**Picking one of the crystals of space group Cm by its band gap**

Which of 11 crystals of space group Cm has a band gap of 1.128 eV, give or take 0.080 eV? To answer this, we calculate the band gap of one candidate after another, using PBE+D3(BJ) in CP2K 2026.2. All calculations start from structures that were relaxed with PBE in a previous step. For each candidate we already know the mean atomic mass, as listed below.

```
candidate     mean atomic mass (u)
Zn2Al3InO8                      32
Ga5AsP2N2                       51
Si4SnC5                         29
Ba4Zn2Bi2AsP                   120
Al3Ga2As3P2                     51
AlGa2N3                         35
MgZn2Cd3O6                      49
Ga5AsPN3                        50
AlIn3B2P6                       48
Na2Au2GePb                     120
AlGaSbAs                        73
```

Earlier results for crystals of space group Cm show that those with a higher mean atomic mass mostly have a smaller band gap, and we use this to guide the choice of candidates.

We start with Ga5AsP2N2, whose band gap comes out as 0.000 eV.

That falls short of the target, so we move to Si4SnC5, which has a lower mean atomic mass of 29 u. The calculation gives 1.136 eV.

Si4SnC5 meets the target of 1.128 eV with 1.136 eV, after two runs.